# How to search crystals of space group P-1 for a target effective hole mass

The task is to pick, from 12 crystals of space group P-1, a crystal whose effective hole mass is 2.265 mₑ, give or take 0.090 mₑ. Each candidate is calculated in turn with PBEsol, using VASP 6.6.1. For each candidate, the band gap is already known from earlier calculations. The table that follows lists them.

| candidate | band gap (eV) |
|---|---|
| Sc6Al3Ga2InN12 | 1.180 |
| Ca2MgP2H4O10 | 5.527 |
| AlAuPt2F12 | 0.891 |
| ZrSi2GeO8 | 2.530 |
| Si4GeSn | 0.375 |
| ZrHfGe2O8 | 2.588 |
| TiSi2GeO8 | 1.704 |
| Ti2GeSnO8 | 1.550 |
| PdPtAs4 | 0.323 |
| Rb4SiO4 | 2.721 |
| CsSb2Se4 | 0.800 |
| HfSi2GeO8 | 2.716 |

When we choose among the candidates, a pattern from earlier results helps. In crystals of space group P-1, those with a larger band gap mostly also have a larger effective hole mass.

Our first choice is CsSb2Se4, and the calculation gives 0.571 mₑ. Too low, so next comes Rb4SiO4 with a larger band gap of 2.721 eV, giving 4.293 mₑ. A linear estimate from the last two results suggests a band gap of about 1.674 eV. Among the crystals still left, TiSi2GeO8 is nearest, at 1.704 eV. Its result is 1.464 mₑ. Since the value is too low, a crystal with a larger band gap is chosen next. This is HfSi2GeO8, with 2.716 eV, and it gives 1.550 mₑ. Here the search stops without a result. If we follow the rule that guided it and look at the values gathered so far, the band gap we are after should be between 2.716 eV and 2.721 eV. No untried candidate sits inside those bounds. Of all the crystals we computed in four runs, HfSi2GeO8 came closest, with a value of 1.550 mₑ.